**A search for band gap among crystals of space group I-42m**

The aim is to find, among 8 crystals of space group I-42m, one with a band gap of 3.62 eV, give or take 0.02 eV. Candidates are calculated one by one with revTPSS in VASP. Earlier calculations already give the formation energy of each candidate:

| candidate | formation energy (eV/atom) |
|---|---|
| BaHfAl2O6 | -2.9881 |
| LaAl2BiO6 | -2.7869 |
| Rb3NbO8 | -1.3520 |
| Cs3NbO8 | -1.3629 |
| K3NbO8 | -1.3556 |
| LaYAl2O6 | -3.3900 |
| BaZrAl2O6 | -2.9931 |
| LaScAl2O6 | -3.2721 |

In earlier results for crystals of space group I-42m, a smaller band gap mostly came with a higher formation energy, so the formation energy serves as a guide.

1. First up is Cs3NbO8, which gives 2.86 eV.
2. Since the value falls short, we turn to LaYAl2O6, with a lower formation energy of -3.3900 eV/atom. The result is 3.61 eV.

That is a match, which ends the search after two runs.